The aim here is to find the strain along [100] under uniaxial stress at which the mean nearest-neighbour distance of SrTiO3 (I4/mcm) equals 2.093 Å to within 0.001 Å. The calculations use r2SCAN as implemented in the unnamed code. Calculations are available only at -1, 0, +1 and +2 %.

The search starts at 0 %, where the result is 2.099 Å.
So far the value is too high. It is known that stretching a crystal usually moves its atoms apart. The next run accordingly used -1 % and obtained 2.092 Å.
This meets the target 2.093 Å within the tolerance, and no further run is needed.